The aim is to find, among 11 crystals that contain lead, one with a shear modulus of 20 GPa, to within 3 GPa. The shear modulus is calculated with PET-MAD-S 1.6+D3(BJ) in UPET, one candidate at a time. For each candidate, the volume per atom from earlier calculations is as follows.

```
candidate    structure  volume per atom (Å³)
Si4GePbN8        F-43m                  9.43
CaPb3I8          P-3m1                 41.94
SiGe2Pb3C6        P31m                 14.70
Ba2SnPbF8         P4mm                 17.17
Mg5PbSe3S3          Cm                 25.75
Cs2Pb2Br5Cl     I4/mmm                 40.24
BaPbF4          P4/nmm                 17.32
MgPb2Br6         P-31m                 32.01
SnPb3I8           P2/m                 42.21
Ba2TiPbO6        Fm-3m                 14.10
PbTiO3            P4mm                 12.57
```

For crystals that contain lead, earlier data link a larger volume per atom to a lower shear modulus in most cases, and this steers the selection.

The search starts with SnPb3I8, which gives 7 GPa. As the value is below the target, Cs2Pb2Br5Cl is chosen next for its smaller volume per atom of 40.24 Å³. It yields 9 GPa. A straight line through the last two results puts the target at a volume per atom of about 29.41 Å³. Of those left, MgPb2Br6 comes nearest (32.01 Å³) and gives 13 GPa. A linear estimate from the last two results places the target near a volume per atom of 17.61 Å³. The closest remaining candidate is BaPbF4, at 17.32 Å³, which gives 16 GPa. That is too low. The next candidate has a smaller volume per atom: Ba2SnPbF8 (17.17 Å³), which gives 20 GPa. That matches the target of 20 GPa within the tolerance, so this is the crystal looked for, found after five runs.